## Screening crystals of two elements by band gap

Among 11 crystals of two elements, one with a band gap of 2.587 eV (tolerance 0.090 eV) is sought. Each candidate is calculated separately, r2SCANh in VASP. The crystal structures had been relaxed with HSE06+D3 before these calculations. Candidates with their known mean atomic mass:

```
candidate         mean atomic mass (u)
GaSe (R3m)                       74.35
AsCl5 (C2/m)                     42.03
Sb2Te3 (R-3m)                   125.26
GeS2 (P2_1/c)                    45.58
CO2 (rutile)                     14.67
SnS2 (P2_1/c)                    60.94
HgCl2 (Pnma)                     90.50
HgS (P3_221)                    116.33
SiS2 (P2_1/c)                    30.74
SiS2 (CdI2 type)                 30.74
GaS (R-3m)                       50.89
```

For crystals of two elements, earlier results link mean atomic mass and band gap: where the mean atomic mass is higher, the band gap is mostly smaller. This sets the order of the search.

1. The search starts at HgCl2, which gives a band gap of 4.137 eV.
2. Above target. Next is HgS, with a higher mean atomic mass of 116.33 u: 2.519 eV.

HgS meets the target with 2.519 eV.